For La2MnAlO6 (P4/mmm), the pressure is varied until the mean nearest-neighbour distance equals 2.0555 Å within 0.0030 Å. Each run uses CHGNet 0.3.0 in the chgnet package. The available settings are restricted to 0, 4, 8 and 12 GPa.

A first calculation at 0 GPa gives 2.0640 Å.
With the result too high, the search turns to the side indicated by physics: pressure usually brings the atoms closer together. Accordingly, 8 GPa is run next and returns 2.0374 Å.
By a linear estimate through the last two points, the target lies at about 2.6 GPa. The next run uses 4 GPa and yields 2.0506 Å.
Between 0 GPa and 4 GPa there is no further setting, and the target of 2.0555 Å lies between their two results. Neither result is within the tolerance. The best available result is 2.0506 Å for 4 GPa. A straight line through both results crosses 2.0555 Å at about 2.5 GPa.